We wanted to find the biaxial strain in the (001) plane at which the effective hole mass of SiO2 (rutile) came to 1.407 mₑ, within 0.010 mₑ, and answered this with PBE+D3(BJ) calculations in SIESTA 5.4.2. The available settings were -3, -1.5, 0, +1.5 and +3 %, and no calculations were made between or beyond them.

Starting at 0 %, we found 1.264 mₑ. Too low, but one run alone did not reveal which way to move. A run at -3 % followed and gave 1.157 mₑ. According to a straight line through the two latest points, the target lay near +4.0 %. A run at +3 %, as close to this as possible, gave 1.408 mₑ. This was within the tolerance of the target, and the search ended after three runs.